### Matching a required maximum zone-centre phonon frequency without LO shift within crystals that contain bismuth

For 9 crystals that contain bismuth, the maximum zone-centre phonon frequency without LO shift is computed one by one with rev-vdW-DF2 using VASP 6.6.1, until a value of 270.3 cm⁻¹ within 10.0 cm⁻¹ is found.

The mean atomic mass of each candidate is already known and is listed below.

```
candidate	mean atomic mass (u)
Bi2Te2Se (R-3m)	150.4
BiSbSe3 (R3m)	113.5
BiSbTe3 (R3m)	142.7
BiP5 (Cm)	60.6
Bi2O3 (Fd-3m)	93.2
Pb2Bi2Se5 (P-3m1)	136.4
BiBrO (P4/nmm)	101.6
Bi2SeO2 (R3m)	105.8
CuBiO2 (Pma2)	76.1
```

The choice is guided by earlier results for crystals that contain bismuth, in which the maximum zone-centre phonon frequency without LO shift is mostly lower where the mean atomic mass is higher.

Starting with CuBiO2, the result is 511.5 cm⁻¹. The value exceeds the target. Next, Bi2SeO2 is chosen for its higher mean atomic mass (105.8 u), and 343.5 cm⁻¹ is obtained. A straight line through the last two results puts the target at a mean atomic mass of about 118.7 u. Of the candidates left, BiSbSe3 comes nearest, at 113.5 u. It gives 189.3 cm⁻¹. On the basis of the results obtained and the rule by which the search was guided, the wanted crystal is expected to have a mean atomic mass between 105.8 u and 113.5 u. No untried candidate falls within this range, and the search is therefore closed without a match. The closest result, 343.5 cm⁻¹, was obtained for Bi2SeO2.